For AlGaO3 (C2/m), which strain along [010] under uniaxial stress gives a minimum direct gap of 3.192 eV, to within 0.020 eV? Calculations with PBE, run in VASP, will tell us. Calculations can only be run at the following settings: -3, -1.5, 0, +1.5 and +3 %.

At 0 %, the first calculation gives 3.289 eV. This lies above the target, and one point alone does not tell us which way to move. At -1.5 % we obtain 3.376 eV.

From a straight line through the two most recent points, the target lies near +1.7 %. At +1.5 %, the nearest available setting, the result is 3.198 eV. That is within the tolerance, so +1.5 % is the answer, with a value of 3.198 eV.